Among 15 point defects in crystals that contain carbon, find one with a maximum gap near the Fermi level of 1.100 eV to within 0.100 eV. Each candidate needs its own r2SCAN calculation in the unnamed code.

Each candidate's distance to the site's neighbours is already known from earlier work. Here they are.

```
candidate  crystal structure                                                              defect  mean distance to neighbours (Å)
CaZnC2O6                 R-3                                          Al-doped, cell of 40 atoms                             1.76
K2CO3                   C2/c                                                             12.5% B                             1.36
Y2C3N6                  C2/m                                          Ga-doped, cell of 33 atoms                             1.72
Sc4C3                  I-43d                                          Na-doped, cell of 28 atoms                             2.45
Si2CN4                  Aea2                                          Ge-doped, cell of 28 atoms                             1.65
Al4C3                   R-3m                                          Tl-doped, cell of 49 atoms                             2.09
CO2                   P3_121                                          Al-doped, cell of 54 atoms                             1.69
BC2N                  P222_1  P-doped, −0.8% biaxial strain in the (010) plane, cell of 32 atoms                             1.75
C                   P6_3/mmc                                           N-doped, cell of 72 atoms                             1.60
Na2CO3                  C2/m                                                             12.5% B                             1.35
CdCN2                   R-3m                                                              25% Ga                             2.25
SiC                      R3m                                                            14.3% Sn                             2.08
AgCSN                   Pnnm                                          Te-doped, cell of 32 atoms                             2.03
HfSiC2                  P3m1                                          Al-doped, cell of 72 atoms                             2.09
MnCN2                   R-3m                                           P-doped, cell of 32 atoms                             1.61
```

For point defects in crystals that contain carbon, earlier results link distance to the site's neighbours and maximum gap near the Fermi level. Where the distance to the site's neighbours is larger, the maximum gap near the Fermi level is mostly smaller. That steers the search.

1. The first candidate is N-doped C. Its maximum gap near the Fermi level comes out at 3.466 eV.
2. That is too high. So we pick a crystal with a larger distance to the site's neighbours: Te-doped AgCSN, whose distance to the site's neighbours is 2.03 Å. It gives 2.537 eV.
3. A larger distance to the site's neighbours should bring the value down. So we try CdCN2 with 25% Ga, at 2.25 Å. The result is 1.108 eV.

This crystal meets the target of 1.100 eV. The search is complete.